This section looks for a minimum direct gap of 4.24 eV among 10 crystals that contain thallium, with a tolerance of 0.08 eV. Calculations use HSE06 in VASP and are done one by one.

Earlier calculations give the volume per atom for each candidate. These values are listed below.

```
candidate                   volume per atom (Å³)
TlCl (rock salt)                            34.5
MgZrTlIr (F-43m)                            18.1
NbTlF8 (Amm2)                               14.0
TlPbBr3 (R-3c)                              39.0
VTlF8 (Amm2)                                13.6
TaTlF8 (Amm2)                               14.0
TlSbF8 (Amm2)                               14.0
TlPbBr3 (Pnma)                              35.0
TlPbBr3 (cubic perovskite)                  41.4
TlPbBr3 (I4/mcm)                            38.8
```

The choice is guided by earlier results for crystals that contain thallium. In these, the minimum direct gap is mostly smaller where the volume per atom is larger. A first calculation on TlPbBr3 (cubic perovskite) gives 2.25 eV. The value is below the target, so we pick a smaller volume per atom. VTlF8 has 13.6 Å³ and gives 4.19 eV. This is the crystal sought. The search ends after two runs.